Here is the question. At which pressure does the minimum optical phonon frequency of SiGe (Pmma) reach 109.4 cm⁻¹, within 0.8 cm⁻¹? We answer it with SCAN calculations in GPAW 26.7.0. The catch is that runs exist for 0, 1.5, 3 and 6 GPa and for nothing in between.

Start with 0 GPa. The value comes out at 116.1 cm⁻¹. With the extreme setting yielding an excessive value in the first run, the remaining candidates all lie on a single side. The subsequent calculation at 1.5 GPa returns 113.5 cm⁻¹. The last two runs define a straight line. That line reaches the target around 3.9 GPa. So we go to 3 GPa, which gives 109.2 cm⁻¹. This is close enough to 109.4 cm⁻¹. We are done, after three runs.

Every run described above is in the next table. The rows follow the order of the runs.

```json
[
  {"pressure (GPa)": 0, "min. optical phonon at Γ (cm⁻¹)": 116.1},
  {"pressure (GPa)": 1.5, "min. optical phonon at Γ (cm⁻¹)": 113.5},
  {"pressure (GPa)": 3, "min. optical phonon at Γ (cm⁻¹)": 109.2}
]
```